The question here is which of 10 crystals of space group Cc has a volume per atom of 27.56 Å³, within 0.60 Å³. We calculate the volume per atom for one candidate at a time, using r2SCAN in VASP 6.6.1.

Below are the candidates together with their known mean atomic mass.

| candidate | mean atomic mass (u) |
|---|---|
| AlAgSeS | 61.47 |
| AgHgPS3 | 72.60 |
| TaNb3P4 | 72.95 |
| NbVO5 | 31.98 |
| Ga2TeSeS | 75.62 |
| AlIn3As4 | 83.89 |
| ZrSiN2O | 32.66 |
| ZnSnSbP | 84.21 |
| Na4PbO3 | 43.39 |
| TiMoN2 | 42.96 |

In crystals of space group Cc, as earlier results show, the volume per atom is mostly larger when the mean atomic mass is higher. This served as our guide in the search. Our first candidate, Na4PbO3, gives a volume per atom of 17.07 Å³. To bring the value up, we take Ga2TeSeS, which has a higher mean atomic mass (75.62 u). This gives 27.52 Å³. Since this crystal meets the target, we stop here.